Target: a maximum gap near the Fermi level of 0.398 eV, within 0.020 eV, from a pool of 9 bromine-doped crystals that contain sulfur. Each run covers one candidate, using rev-vdW-DF2 in VASP 6.6.1.

Earlier calculations give the change in volume per atom of each candidate, listed below.

| candidate | crystal structure | defect | change in volume (%) |
|---|---|---|---|
| WMoSeS3 | R3m | Br-doped, −1.5% biaxial strain in the (0001) plane, cell of 24 atoms | 0.67 |
| PtSn2S6 | C2/m | Br-doped, cell of 27 atoms | 1.54 |
| ZrHf3Se5S3 | Cm | Br-doped, cell of 24 atoms | -0.23 |
| Mo2SeS3 | P2_1/m | Br-doped, cell of 24 atoms | 0.17 |
| SnS2 | CdI2 type | Br-doped, cell of 27 atoms | 2.55 |
| WMo3S8 | Pmm2 | Br-doped, cell of 24 atoms | 1.23 |
| Mo2Se3S | P3m1 | Br-doped, cell of 24 atoms | 0.14 |
| WSeS | P-3m1 | Br-doped, cell of 24 atoms | 0.22 |
| ZrSnSeS3 | P3m1 | Br-doped, cell of 24 atoms | -0.29 |

Among bromine-doped crystals that contain sulfur, a larger change in volume per atom has mostly gone with a larger maximum gap near the Fermi level in earlier results, and the search uses this as a guide. For Br-doped WMo3S8, the first candidate, the result is 0.516 eV. Too high. Moving to a smaller change in volume per atom, we try Br-doped WMoSeS3 (0.67 %) and get 0.551 eV. With Br-doped WMoSeS3, the value moved away from the target despite the rule of thumb. Since change in volume per atom does not settle it alone, the search continues. With the result too high, we turn to Br-doped Mo2Se3S, which has a smaller change in volume per atom (0.14 %). Result: 0.412 eV. That matches the target of 0.398 eV, and the search among crystals stops here.